## Tuning the band gap of MgO (rock salt) by thickness of a film with (001) faces

Target: a band gap of 7.775 eV for MgO (rock salt), within 0.010 eV. Variable: thickness of a film with (001) faces. Method: GLLB-SC in GPAW 26.7.0. Structures: relaxed first with r2SCAN, a separate method. Runs can be made only at 4.2, 6.3, 8.4 and 10.5 Å. Settings in between cannot be run.

The search begins at 8.4 Å, with a result of 7.856 eV. The result exceeds the target. To find the direction, a second run is made at 4.2 Å. Result: 7.675 eV. The results at 4.2 Å and 8.4 Å bracket the target. So 6.3 Å is next. Result: 7.770 eV. That meets the tolerance, and the search stops after three runs.